Among 11 crystals that contain rhodium, one with a longitudinal speed of sound of 6.32 km/s, within 0.08 km/s, was sought. The longitudinal speed of sound was calculated for one candidate at a time with MACE at the MACE-MPA-0 level. The mean atomic mass was available for every candidate in advance and is tabulated below.

```
candidate  structure  mean atomic mass (u)
Co3Rh2Ru        P3m1                  80.6
TiAl2Rh       P4/mmm                  51.2
NbAlCoRh        P4mm                  70.4
Fe3Ni8Rh        C2/m                  61.7
Hf2VRh        P4/mmm                 127.7
Rh2O3           R-3c                  50.8
Al2CuRh3      P4/mmm                  71.0
PtRh5B6          R32                  64.5
CoRh            Amm2                  80.9
Fe2PdRh       P4/mmm                  80.3
Na4RhO4         I4/m                  28.8
```

Since, for crystals that contain rhodium, a higher mean atomic mass has mostly been accompanied by a lower longitudinal speed of sound in earlier results, candidates are chosen with this in view.

For Co3Rh2Ru, calculated first, the result was 6.13 km/s. A result below the target was obtained, so Al2CuRh3 was selected, having a lower mean atomic mass of 71.0 u. The calculation gave 6.01 km/s. The result for Al2CuRh3 moved away from the target, contrary to the rule of thumb. The mean atomic mass is therefore not the only factor, and the search was continued. Since the last result was too low, a candidate with a lower mean atomic mass was taken. For Fe3Ni8Rh (61.7 u), 6.20 km/s was obtained. Drawing a straight line through the previous two results pointed to a mean atomic mass of about 55.8 u. Among those left, TiAl2Rh (51.2 u) was closest. Its result was 6.34 km/s. The target of 6.32 km/s is thus met within the tolerance, and the search is concluded after four runs.